## Choice of share of In replaced by Ga to reach a specified volume per atom for InP (zinc blende)

For InP (zinc blende), the share of In replaced by Ga is sought at which the volume per atom equals 20.12 Å³ within 0.30 Å³. The search uses PBEsol as implemented in the unnamed plane-wave code. Calculations can be run only at the following settings: 0, 25, 50, 75 and 100 %.

The search begins at 50 %, where the value is 22.64 Å³. That is too high, but which way to go is not yet known from one run. A trial at 25 % gives 23.98 Å³.

On a linear estimate from the two most recent runs, the target lies near 97 %. A run at 100 %, the nearest available setting, gives 20.11 Å³. That lies within tolerance of the target of 20.12 Å³, and the search stops after three runs.

The following table sets out all of the runs above, in the order in which they were performed.

```
share replaced (%)	volume per atom (Å³)
50	22.64
25	23.98
100	20.11
```